The aim is to find which of 9 crystals that contain phosphorus has a volume per atom of 18.7 Å³, within 0.4 Å³. The volume per atom is calculated for one candidate at a time with PBE in VASP.

Below, the table lists the mean atomic mass of each candidate, which is already known.

```
candidate	mean atomic mass (u)
Sb2P3H (P-3m1)	56
Be4PdP (F-43m)	29
AlB2P3 (P4mm)	24
LuAg3P4 (P-3m1)	78
Al2Ga3P5 (P1)	42
AlB3P4 (I4/mmm)	23
AlGa2P3 (P2_1)	43
GaSiP (P4/nmm)	43
BiP (P4/mmm)	120
```

For crystals that contain phosphorus, earlier results show that a higher mean atomic mass mostly goes with a larger volume per atom, and the choice of candidates followed this trend.

Starting with GaSiP, the calculated volume per atom is 17.2 Å³. Because this is too low, we move to a higher mean atomic mass and calculate Sb2P3H, whose mean atomic mass is 56 u. This gives 17.7 Å³. A linear estimate from the last two results points to a mean atomic mass of about 82 u. The closest remaining candidate is LuAg3P4, with 78 u, which gives 18.6 Å³. This is within the tolerance, and the search ended after three runs with this crystal.